**Dependence of the mean nearest-neighbour distance of PtSnSe4 (single layer) on the share of Se replaced by S**

At what share of Se replaced by S does the mean nearest-neighbour distance of PtSnSe4 (single layer) come to 2.4387 Å, within 0.0060 Å? To find out, calculations were run with r2SCAN in VASP 6.6.1. Calculations are available only at the settings 0, 25, 50, 75 and 100 %.

At 50 %, the first calculation yields 2.4680 Å. Since the result is too high and its dependence on the setting is not yet known, a second calculation is made at 75 %, giving 2.4427 Å. This meets the target of 2.4387 Å within the tolerance, and the search concludes after two runs.